Mean nearest-neighbour distance of Ga6InSb7 (Imm2) as a function of strain along [010] under uniaxial stress

This part of the data set records a search for the strain along [010] under uniaxial stress that brings the mean nearest-neighbour distance of Ga6InSb7 (Imm2) to 2.6660 Å, to within 0.0007 Å, using calculations with PBEsol in VASP. The settings available for runs are -0.75, 0, +0.75 and +1.5 %, and each run uses exactly one of them.

The initial run is made at 0 % and gives 2.6573 Å.

The value so far was too low, and since stretching a crystal usually moves its atoms apart, the search moved to +1.5 %, which gave 2.6658 Å.

The result falls within the tolerance around the target 2.6660 Å, which ended the search after two runs.